Which of these 10 crystals that contain arsenic has a mean nearest-neighbour distance of 1.8480 Å, within 0.0300 Å? The mean nearest-neighbour distance is calculated for one candidate at a time with MACE-MPA-0 in MACE. The mean atomic mass of every candidate is already known and listed below.

| candidate | mean atomic mass (u) |
|---|---|
| Ga4As3P (Pmm2) | 66.8 |
| Y2AsPO8 (I-42d) | 34.3 |
| Mn3Co3As2P (P-6) | 58.0 |
| NaAsF6 (Fm-3m) | 26.5 |
| In6AsP5 (Cm) | 76.6 |
| Ga2BiAs (R3m) | 105.8 |
| Al8AsP7 (Pmm2) | 31.7 |
| GaAl3As4 (R3m) | 56.3 |
| Al8As4P3N (R3m) | 38.9 |
| Nb2AsP (Pmn2_1) | 72.9 |

For crystals that contain arsenic, the mean atomic mass and the mean nearest-neighbour distance have mostly risen together in earlier results. So we pick candidates with that in mind. The first candidate is Al8As4P3N. Its mean nearest-neighbour distance comes out at 2.2698 Å. That is too high, so next is a crystal with a lower mean atomic mass. This is NaAsF6, at 26.5 u, and it gives 1.8424 Å. Found it after two runs. The search ends.